Among 13 crystals that contain barium, we look for one with an effective electron mass of 0.472 mₑ ± 0.030 mₑ. Candidates are calculated one by one with LDA in GPAW 26.7.0. Structures had been relaxed with PBEsol before these calculations. Earlier calculations give the band gap of each candidate:

```
candidate                  band gap (eV)
Ba3Hf2TiO9 (P-3m1)                 2.570
Ba2MgWO6 (Fm-3m)                   2.817
BaSrTe2O6 (Pm)                     2.131
BaZr2PbO6 (Cm)                     3.372
BaTiO3 (Amm2)                      2.039
Ba2ScTaO6 (Pmm2)                   1.084
BaSnO3 (cubic perovskite)          0.653
BaGeO3 (R-3m)                      1.844
Ba2TiPbO6 (P4mm)                   1.100
BaSrHf2O6 (Imm2)                   3.797
BaSn2PbO6 (I4mm)                   0.941
BaMg2Sb2 (P-3m1)                   0.796
BaCu4PbO4 (I-4m2)                  1.399
```

In earlier results for crystals that contain barium, band gaps and effective electron masses mostly rise together. A larger band gap thus suggests a larger effective electron mass.

The search starts with BaMg2Sb2, which gives 0.312 mₑ. Since the value is too low, the next candidate has a larger band gap: Ba2TiPbO6, with 1.100 eV. Result: 0.453 mₑ. This matches the target of 0.472 mₑ, so this crystal is the one sought. The search ends after two runs.